Finding the biaxial strain in the (10-10) plane that gives AlInAsP (R3m) the in-plane stress we want

At what biaxial strain in the (10-10) plane does the in-plane stress of AlInAsP (R3m) reach −1.51 GPa, to within 0.30 GPa? In this example we answer that question with PBEsol calculations in VASP. Each calculation has to use one of the settings listed here: -2, -1, +1 and +2 %.

Starting at +2 %, we obtain 2.51 GPa.

So far the value is too high. Since more stretching needs more tensile stress, the next setting to try is +1 %, which gives 1.29 GPa.

A straight line through the last two runs reaches the target at about −1.3 %. The nearest setting available is −1 %, which gives −1.34 GPa.

This is near enough to −1.51 GPa, so we stop after three runs.